### Choice of strain along [001] under uniaxial stress for a target transverse strain in TaPb2AsO6 (Amm2)

The strain along [001] under uniaxial stress at which the transverse strain of TaPb2AsO6 (Amm2) equals -0.108 %, to within 0.030 %, is found by calculations in VASP with PBEsol. Only the following settings are available for calculation: -2, -1, +1 and +2 %.

A first calculation at +2 % returns -0.219 %. The last result is too low, and a crystal that is stretched in one direction usually shrinks across it. Accordingly, -1 % is tried next. It yields 0.139 %. Fitting a straight line to the last two runs gives roughly +1.1 %. The closest setting is +1 %, where the value is -0.121 %. The result lies within the tolerance, and the search stops here, after three runs.